# A crystal with a target minimum direct gap from a set of crystals of space group R-3c

Which of 9 crystals of space group R-3c has a minimum direct gap of 1.0 eV within 0.1 eV is determined by PBEsol calculations in VASP, one candidate at a time. The underlying structures come from a prior relaxation with PBE. For all candidates, the mean atomic mass is known beforehand:

| candidate | mean atomic mass (u) |
|---|---|
| LuScO3 | 54 |
| Rh2S3 | 60 |
| LuScSe3 | 91 |
| LiNbO3 | 30 |
| Y2O3 | 45 |
| LuScS3 | 63 |
| Rh2O3 | 51 |
| AlBO3 | 17 |
| ScBO3 | 21 |

In crystals of space group R-3c, earlier results link a higher mean atomic mass mostly to a smaller minimum direct gap. This trend guides which candidate comes next.

1. The minimum direct gap of Y2O3, the first candidate, comes out as 4.5 eV.
2. The value is above the target. A candidate with a higher mean atomic mass, LuScSe3 at 91 u, gives 1.0 eV.

With the target of 1.0 eV met within tolerance, this crystal ends the search. In total, two runs were made.